# Mg3ZnSe4 (Cm): band gap controlled by share of Se replaced by S

The band gap of Mg3ZnSe4 (Cm) is to be brought to 3.32 eV, within 0.05 eV, by varying the share of Se replaced by S. Each run is an HSE06@PBE calculation in GPAW. The geometries come from a prior relaxation with r2SCAN. Runs are possible only at the following settings: 0, 25, 50, 75 and 100 %.

Starting at 0 %, the result is 3.05 eV. An extreme setting was tried first, and its value is too low. The search therefore moves to the remaining side, starting with 50 %, which yields 3.35 eV. This matches the target of 3.32 eV within the tolerance, so the search ends after two runs. By interpolation, the setting for exactly 3.32 eV is about 45.0 %.